We wish to know the biaxial strain in the (001) plane at which the mean nearest-neighbour distance of Ga3AlAs4 (Cm) comes to 2.4549 Å, give or take 0.0010 Å. Calculations with PBEsol, carried out in the unnamed code, will settle the question. The settings at which a run can be made are -1, -0.5, 0, +0.5 and +1 %, and none besides.

We begin at 0 % and obtain 2.4509 Å.

As the current value is too low and stretching a crystal usually moves its atoms apart, the search moves to +0.5 %. This gives 2.4548 Å.

This meets the target of 2.4549 Å within the tolerance, and the search ends after two runs.